Target: a mean nearest-neighbour distance of 2.030 Å for LiLaTi2O6 (I-42m), within 0.002 Å, set by pressure. Runs use PET-OMAD-S in UPET 0.3.1. The accessible settings are limited to 0, 3, 6 and 9 GPa.

Starting at 0 GPa gives 2.041 Å. Because pressure usually brings the atoms closer together, a value that is too high calls for a move to 6 GPa. That setting gives 2.019 Å. A linear estimate from the last two runs puts the target near 3.0 GPa. The closest setting available is 3 GPa, which gives 2.030 Å. The result is within the tolerance, so the search stops here, after three runs.